Using rSCAN in VASP 6.6.1, we search for the biaxial strain in the (001) plane that brings the band gap of ZnAl2O4 (spinel) to 4.767 eV, accepting any result within 0.020 eV. The crystal structures were relaxed beforehand with r2SCAN, a different method from the one used for these values. The available settings are -2.4, -1.2, 0, +1.2 and +2.4 %, and any answer must come from this list.

The first run, at -2.4 %, gives 4.915 eV.

The first run already used the setting at the end of the range, and its value came out too high. Only settings on one side remain, so the next run used 0 %, which gave 4.762 eV. This result is inside the tolerance, so the search is complete.